## Finding the pressure that gives TiAl2PbO6 (I-42m) its wanted mean nearest-neighbour distance

We ask at which pressure the mean nearest-neighbour distance of TiAl2PbO6 (I-42m) reaches 1.9750 Å, within 0.0030 Å, and answer this with calculations using PBE in Quantum ESPRESSO. Only the settings 0, 5, 10, 15 and 20 GPa enter the calculations, so the answer must come from among them.

Starting at 15 GPa, we find 1.9493 Å. The value so far is too low. Since pressure usually brings the atoms closer together, the search moves to 10 GPa, which gives 1.9613 Å. The two most recent runs define a straight line that meets the target at about 4.3 GPa. The run at 5 GPa, the nearest available setting, gives 1.9743 Å. This meets the target of 1.9750 Å within the tolerance, so no further runs are needed.